# Matching a set minimum direct gap within crystals of four elements

One candidate at a time, the minimum direct gap of 13 crystals of four elements is calculated with HSE06@PBE in GPAW until one comes to 5.5 eV, within 0.2 eV. All calculations start from structures previously relaxed with r2SCAN. For all candidates, the mean atomic mass is known beforehand:

| candidate | mean atomic mass (u) |
|---|---|
| HfSi2GeO8 (P2) | 36 |
| BaSrHN (Cm) | 60 |
| Hf3Si6Ge3N16 (P1) | 41 |
| AlGa3SbAs3 (Amm2) | 73 |
| KTeCN (Pbcm) | 48 |
| AlInTl2Se4 (I-42m) | 108 |
| Al2GaIn2Sb5 (Cm) | 96 |
| NbAlSn2O6 (Amm2) | 45 |
| Cs2TaNbO6 (Fm-3m) | 64 |
| Ba2BiSbO6 (Fm-3m) | 70 |
| K3NaW2O6 (P-3) | 50 |
| CdPbTeSe (R3m) | 132 |
| SrCaZr2O6 (I-42m) | 41 |

In earlier results for crystals of four elements, the minimum direct gap is mostly smaller when the mean atomic mass is higher. This is used to choose the next candidate. First calculated: CdPbTeSe, at 1.5 eV. Too low. The next choice is BaSrHN, whose mean atomic mass is lower at 60 u. It yields 2.9 eV. The value is below the target, so HfSi2GeO8 comes next. Its mean atomic mass, 36 u, is lower, and its result is 5.6 eV. This is the crystal sought, and the search ends.